Our aim is to tune the biaxial strain in the (001) plane until the density of Ag2Au3Sn (C2/m) equals 13.907 g/cm³ within 0.010 g/cm³, with every step computed using r2SCAN in the unnamed plane-wave code. The settings available for the runs are limited to -1.5, -1, -0.5 and 0 %.

Starting at -1.5 %, we obtain 14.028 g/cm³.

The result up to this point is too high. It is known that stretching a crystal usually lowers its density, so the setting has to be shifted accordingly, and with -1 % the calculation gives 13.969 g/cm³.

If the last two results are joined by a straight line, the target falls at about -0.47 %. The closest setting on offer is -0.5 %, which gives 13.905 g/cm³.

With this result inside the tolerance, the search stops, having taken three runs in total.

The following table brings together all of these runs and keeps them in the order in which they were made.

| strain (%) | density (g/cm³) |
|---|---|
| -1.5 | 14.028 |
| -1 | 13.969 |
| -0.5 | 13.905 |